Using r2SCAN in GPAW, the minimum direct gap is calculated for candidates from 16 crystals of space group P-43m in turn until one lies within 0.100 eV of 3.648 eV. The crystal structures were relaxed with PBEsol before these calculations. Each candidate's mean atomic mass is known beforehand and is given in the table below.

```
candidate,mean atomic mass (u)
Ga4SbAs3,78
K4SnTe4,87
Cs4SeS4,82
Al3InAs4,62
Zr3HfS8,59
Cs4SnS4,87
NbCu3S4,51
RbHfCu3Se4,86
Na3CaYS4,36
K4SnS4,45
Si5Sn3,62
NbCu3Te4,99
RbK3Na4Te4,67
Ga3AlN4,37
Tl4SnS4,118
GaAl3N4,26
```

The candidates are crystals of space group P-43m. For such crystals of space group P-43m, earlier results link a higher mean atomic mass with a smaller minimum direct gap in most cases. The choice relies on this link.

Al3InAs4 is calculated first and gives 1.897 eV.

Below target. Next is GaAl3N4, chosen for its lower mean atomic mass (26 u), with the result 4.043 eV.

Joining the two most recent results by a straight line indicates a mean atomic mass of about 33 u. Among those left, Na3CaYS4 (36 u) lies nearest and gives 3.583 eV.

The result matches the target of 3.648 eV within the tolerance, so this crystal is the one sought.